The aim is the biaxial strain in the (001) plane at which InAgAsCl (I2_12_12_1) has a volume per atom of 28.726 Å³ (tolerance 0.020 Å³). Runs were done with optB88-vdW in CP2K 2026.2. There are no runs outside -2, -1, 0, +1 and +2 %, so intermediate settings cannot be checked.

Starting at −2 % gives 28.365 Å³. The value so far is too low. Since stretching a crystal usually gives it more volume, the next setting to try is −1 %, which gives 28.493 Å³. The last two runs, joined by a straight line, reach the target at roughly +0.8 %. At +1 %, the nearest possible setting, the result is 28.717 Å³. That is close enough to 28.726 Å³ to be within the tolerance, so no further runs are needed.